Finding the share of Ta replaced by Nb that gives Ta2O5 (Cm) the wanted band gap

Using r2SCAN in VASP, we look for the share of Ta replaced by Nb at which the band gap of Ta2O5 (Cm) equals 3.120 eV to within 0.030 eV. Keep in mind that calculations are available only at 0, 33.3, 66.7, 83.3 and 100 %, so the answer has to be one of these settings.

A first run at 0 % gives 3.537 eV. Result of the first run, at an extreme setting: too high. Settings on one side are therefore excluded, and 33.3 % is run next. It gives 3.195 eV. Since the last step helped but did not reach the target, we push on to 66.7 % and get 3.132 eV. This is within the tolerance, so the search stops here.